# A search among films with (110) faces for a given electron affinity

It is asked which of 15 films with (110) faces has an electron affinity of 5.14 eV, within 0.20 eV. The electron affinity is calculated with PBE in CP2K for one candidate at a time.

For each candidate, the mean nearest-neighbour distance has already been calculated. The values are given below.

| candidate | crystal structure | film | mean nearest-neighbour distance (Å) |
|---|---|---|---|
| BAs(110) | zinc blende | 6.8 Å | 2.0412 |
| HfC(110) | zinc blende | 7.1 Å | 2.1032 |
| In2AsP(110) | – | 8 Å, As at the surface | 2.5657 |
| SnO2(110) | I-42d | 8.3 Å | 1.9700 |
| In2SbAs(110) | – | 9 Å, As at the surface | 2.7506 |
| ZnSe(110) | zinc blende | 8.1 Å | 2.4343 |
| Sc2Al5N7(110) | – | 11 Å, Sc at the surface | 1.9095 |
| TiO2(110) | P4_2/mnm | 13.0 Å | 1.8776 |
| YPbPSe(110) | P4/mmm | 11.8 Å | 2.8434 |
| SiGeO4(110) | I4_1md | 8.6 Å | 1.7813 |
| BaS(110) | rock salt | 20.2 Å | 3.1595 |
| HfSiO4(110) | F-43m | 8.7 Å | 1.6735 |
| GaCuSe2(110) | I-42d | 5.9 Å | 2.4037 |
| SiO2(110) | rutile | 6.0 Å | 1.7096 |
| AlAs(110) | zinc blende | 12.2 Å | 2.4650 |

Earlier results for films with (110) faces show that those with a larger mean nearest-neighbour distance mostly have a smaller electron affinity. This is used to guide the choice of candidates.

1. The first candidate is HfC(110), for which an electron affinity of 2.96 eV is obtained.
2. A crystal with a smaller mean nearest-neighbour distance is needed because the last value is too low. The choice falls on HfSiO4(110) (mean nearest-neighbour distance 1.6735 Å), which gives 5.06 eV.

This crystal is therefore the one that was sought, and the search ends.